## Target volume per atom among crystals of 5 elements

Among 11 crystals of 5 elements, I search for a volume per atom of 12.35 Å³ within 0.20 Å³, using PBE in VASP 6.6.1 for one candidate after another. The mean atomic mass of each candidate is already known and is listed below.

| candidate | structure | mean atomic mass (u) |
|---|---|---|
| SrCaZr2Nb4O16 | C2 | 39.07 |
| BaCaLiMgZn2 | Pm | 56.57 |
| Ba4ZrHfTi2O12 | Amm2 | 55.34 |
| Sc8Al2GaInN12 | P-1 | 31.93 |
| YAl2InAs4N8 | Cm | 41.84 |
| LaTaSiGeO8 | I-4m2 | 45.71 |
| TiTa2NbV2C4 | Pm | 65.26 |
| Be2TlBO3F2 | R32 | 35.47 |
| BaCaLuAsO6 | P4/nmm | 52.33 |
| ZrHfTi3W3Si8 | Pmm2 | 74.34 |
| SrLaAgTeO6 | F-43m | 55.80 |

Earlier results for crystals of 5 elements show that those with a higher mean atomic mass mostly have a larger volume per atom. I used this to choose among the candidates.

The first candidate is BaCaLuAsO6, with a volume per atom of 13.11 Å³. Too high, so next comes LaTaSiGeO8 with a lower mean atomic mass of 45.71 u, giving 12.69 Å³. Drawing a straight line through the last two results, I expect the target at a mean atomic mass of about 40.35 u. SrCaZr2Nb4O16, with 39.07 u, is nearest and gives 12.34 Å³. So this crystal is the one I was looking for, found after three runs.